## CdSnO2 (P4mm): minimum direct gap against pressure

The workflow varies the pressure for CdSnO2 (P4mm). It stops when the calculated minimum direct gap is within 0.01 eV of 1.57 eV. All runs use HSE06@PBE in GPAW. The calculations start from structures that had already been relaxed with r2SCAN+rVV10. Calculations are restricted to the settings 0, 1.5, 3 and 4.5 GPa.

The search starts at 0 GPa. The result is 1.48 eV. An extreme setting was used first. Its result is too low. This leaves the settings on one side only. The workflow selects 3 GPa from them and obtains 1.65 eV. Fitting a straight line to the last two runs gives an estimate of 1.6 GPa. The run is made at 1.5 GPa, the nearest available setting. The result is 1.57 eV. The result matches the target of 1.57 eV within the tolerance. No further runs are needed.